This page records a search for the biaxial strain in the (0001) plane that brings the in-plane stress of K2PtC2 (P-3m1) to 0.6 GPa (tolerance 0.1 GPa), using PBEsol as implemented in VASP. The setting may take the values -2, -1, +1 and +2 % and no others.

The value obtained at +2 %, the starting point, is 1.0 GPa. The result up to this point is too high. Given that more stretching needs more tensile stress, the setting -1 % is taken next, and it gives -0.6 GPa. The last two runs, joined by a straight line, point to approximately +1.2 %. At +1 %, the closest available setting, the value is 0.6 GPa. As this lies within the tolerance around the target value, 0.6 GPa, the search stops here after three runs.